Task: among 11 crystals that contain indium, find one with a mean nearest-neighbour distance of 2.505 Å, within 0.040 Å. I compute one candidate at a time, using PBE in GPAW.

Known mean atomic mass for all candidates:

```
candidate    structure  mean atomic mass (u)
In6TeC3S2           Cm                    76
In2SbAs           C222                   107
InTl              Imma                   160
NbV2In            Ama2                    77
In3Pb2            C2/m                   152
InTl2CuCl6       P-3m1                    80
YIn2N3            Immm                    60
In2TeC             R3m                    92
Zr3Ti3In2C2       Pmmm                    67
In8CoCuPd2        P422                   104
InCuPtSn         F-43m                   123
```

I rely on a trend seen in earlier results for crystals that contain indium: a higher mean atomic mass usually means a larger mean nearest-neighbour distance.

The first calculation, for InCuPtSn, gives 2.915 Å. That is above the target. Next is In2TeC, with a lower mean atomic mass of 92 u. Result: 2.388 Å. A straight line through the last two results puts the target at a mean atomic mass of about 99 u. Of those left, In8CoCuPd2 comes nearest, at 104 u. It gives 2.773 Å. I made three runs in total and found nothing. Judging by those results and the search rule, the wanted mean atomic mass lies between 92 u and 104 u. I have no untried candidate there. The closest I got was 2.388 Å, for In2TeC.